# A screen of crystals of three elements for a chosen minimum direct gap

Which of 10 crystals of three elements has a minimum direct gap of 2.13 eV, within 0.10 eV? We calculate the minimum direct gap one candidate at a time with PBEsol+D3(BJ)-ATM in the unnamed plane-wave code. Below, every candidate appears with its known mean atomic mass.

| candidate | structure | mean atomic mass (u) |
|---|---|---|
| Hf4Se3S5 | Cm | 92.6 |
| ZrTiO4 | I-4m2 | 33.8 |
| GeSiC2 | P-6m2 | 31.2 |
| NaMgP | P4/nmm | 26.1 |
| LiHO | P4/nmm | 8.0 |
| YAlO3 | cubic perovskite | 32.8 |
| CaMg2Bi2 | P-3m1 | 101.3 |
| CuScO2 | R-3m | 35.1 |
| Mg4TeSe3 | Pm-3m | 57.7 |
| SiCO4 | Cmmm | 17.3 |

For crystals of three elements, earlier results mostly pair a higher mean atomic mass with a smaller minimum direct gap. Candidates are picked with this in mind.

For LiHO, the first candidate, the result is 4.27 eV. Above target, so we choose a higher mean atomic mass. Mg4TeSe3 (57.7 u) gives 1.26 eV. A linear estimate based on the last two results gives a mean atomic mass of about 43.3 u. Of the remaining crystals, CuScO2 is closest at 35.1 u, and its result is 2.18 eV. This crystal is the one sought, so the search ends after three runs.